Exercise: at which share of Mo replaced by W does the volume per atom of AlMo3 (Immm) reach 16.21 Å³, within 0.02 Å³? Calculations with EAM in LAMMPS 22 Jul 2025 answer this. The search is restricted to 0, 33.3, 66.7 and 100 %, since no other settings can be run.

At 100 %, the first run gives 16.51 Å³. An end setting was used first and its value is too high. Only one side is left to search, and 33.3 % comes next, with 16.21 Å³. Close enough to 16.21 Å³, within the tolerance. Done.